Choosing from crystals of space group Pmmm by Debye temperature

Among 10 crystals of space group Pmmm, the aim is one with a Debye temperature of 403 K, within 20 K. Candidates are calculated one after another with PET-OMAD-S in UPET.

For each candidate, the volume per atom is known from previous calculations:

```
candidate   volume per atom (Å³)
HfTi2NbSi4                  15.3
YScB4                       10.9
Hf2SiGe                     17.7
Ti7TaSi8                    14.3
CsPbI2Cl                    42.1
Ta3NbC4                     11.0
CsSnI2Cl                    40.5
CsGeI2Cl                    36.0
Al5Cu                       15.2
Hf3Ti5N8                    10.2
```

Earlier results for crystals of space group Pmmm show that those with a larger volume per atom mostly have a lower Debye temperature. I used this to choose the candidates.

First candidate: CsPbI2Cl, giving 91 K.

Since the value is too low, the next choice is Hf2SiGe, whose volume per atom is smaller at 17.7 Å³. The result is 247 K.

Too low. I moved to a smaller volume per atom with YScB4 (10.9 Å³), which gives 871 K.

A straight line through the last two results puts the target at a volume per atom of about 16.0 Å³. Of those left, HfTi2NbSi4 comes nearest (15.3 Å³), and it gives 323 K.

The last two results give a linear estimate of about 14.7 Å³ for the volume per atom. Among the remaining candidates, Ti7TaSi8 is nearest at 14.3 Å³. It gives 422 K.

This crystal is the one being sought, so the search ends after five runs.